Task: find which of 11 crystals that contain antimony has a minimum direct gap of 3.1 eV, within 0.1 eV. Minimum direct gap is calculated one candidate at a time with r2SCAN in VASP 6.6.1. The candidates and their volumes per atom, from earlier calculations:

| candidate | volume per atom (Å³) |
|---|---|
| AlSbAs2 (Pmn2_1) | 28.9 |
| Ga3SbP2 (Imm2) | 22.8 |
| NaSbO3 (Pnma) | 11.3 |
| TiRhSb (half-Heusler) | 19.0 |
| Li3SbO4 (P-43n) | 10.9 |
| Al2In3Sb5 (Imm2) | 32.8 |
| Al2GaSb2As (Imm2) | 27.1 |
| FeSb2S4 (Pnma) | 20.4 |
| SrSb2O6 (P-31m) | 14.6 |
| Li5SbO5 (C2/m) | 9.6 |
| Al3SbAsP (Imm2) | 24.1 |

Among crystals that contain antimony, a larger volume per atom has mostly gone with a smaller minimum direct gap in earlier results. The search uses this to choose candidates.

The search starts with Al2GaSb2As: minimum direct gap is 0.9 eV.

The result is below target. Next is NaSbO3, with a smaller volume per atom of 11.3 Å³, giving 2.1 eV.

To raise the value, Li5SbO5 (volume per atom 9.6 Å³, so smaller) is tried: 4.2 eV.

Estimating linearly, the target corresponds to a volume per atom of about 10.5 Å³. Li3SbO4, at 10.9 Å³, is run next and gives 3.1 eV.

The result lies within the tolerance, so the search stops at this crystal.